Calculations with the unnamed plane-wave code, using PBEsol, are employed to determine the strain along [010] under uniaxial stress at which the volume per atom of BaZrHfPbO6 (Pmmm) equals 14.16 Å³ to within 0.01 Å³. Calculations are, however, available only at -2, -1, 0, +1 and +2 %, so the answer must be drawn from these settings alone.

At 0 %, the calculation yields 14.29 Å³. -2 % is the setting taken next. The reasoning is straightforward: the value is at present too high, and stretching a crystal usually gives it more volume. At -2 % the calculation gives 14.17 Å³. As this is within the tolerance of the target, the search is complete, having required two runs in all.